Finding the biaxial strain in the (001) plane that gives SiGeO4 (C2) the wanted minimum direct gap

The question is at which biaxial strain in the (001) plane the minimum direct gap of SiGeO4 (C2) reaches 3.907 eV, within 0.009 eV. We answer it with PBE calculations in CP2K 2026.2. Before these calculations, the crystal structures had already been relaxed with PBEsol. Runs exist for -0.75, 0, +0.75 and +1.5 %. Those are the only settings we can pick from.

Our first setting is 0 %, and it gives 4.066 eV.

The result is too high. To find out which direction helps, we make a second run at +1.5 %, which comes out at 3.912 eV. That meets the target: at +1.5 % we get 3.912 eV, after two runs in total.